This entry records the search for a crystal, among 12 erbium-doped crystals, with a change in volume per atom of 1.0 %, within 0.1 %. The change in volume per atom is calculated with PET-OMat-S in UPET, one candidate at a time.

The following table lists the distance to the site's neighbours of the candidates, taken from previous calculations.

| candidate | crystal structure | defect | mean distance to neighbours (Å) |
|---|---|---|---|
| SiO2 | P3_221 | Er-doped, cell of 27 atoms | 2.1014 |
| IrO2 | P4_2/mnm | Er-doped, cell of 24 atoms | 2.1553 |
| Al2O3 | C2/m | Er-doped, cell of 60 atoms | 2.0508 |
| LaAlO3 | R-3c | Er-doped, cell of 40 atoms | 2.6572 |
| GaAs | I-4m2 | Er-doped, +3% biaxial strain in the (001) plane, cell of 32 atoms | 2.7320 |
| Al3InO6 | R3 | Er-doped, cell of 40 atoms | 2.2501 |
| Sc2AlInO6 | R3 | Er-doped, cell of 40 atoms | 2.2488 |
| HfSnO4 | P-42_1m | Er-doped, cell of 24 atoms | 2.2188 |
| TiSi3O8 | P2/m | Er-doped, cell of 48 atoms | 2.1389 |
| ZnSnP2 | I-42d | Er-doped, cell of 32 atoms | 2.6530 |
| InP | zinc blende | Er-doped, cell of 32 atoms | 2.6774 |
| TiO2 | P6_222 | Er-doped, cell of 27 atoms | 2.1066 |

Among erbium-doped crystals, earlier results indicate that a larger distance to the site's neighbours mostly goes with a smaller change in volume per atom. The choice of candidates follows this trend. The initial calculation, for Er-doped Al3InO6, returns 0.3 %. Too low. The search turns to Er-doped IrO2, whose distance to the site's neighbours of 2.1553 Å is smaller, and finds 3.9 %. A linear estimate from the two most recent results places the target near a distance to the site's neighbours of 2.2317 Å. The closest remaining candidate is Er-doped HfSnO4 (2.2188 Å), which yields 2.5 %. Linear estimation from the two latest results points to a distance to the site's neighbours near 2.2868 Å. The remaining candidate closest to this is Er-doped Sc2AlInO6 (2.2488 Å), for which the result is 1.1 %. The result is within the tolerance, and the search ends with this crystal.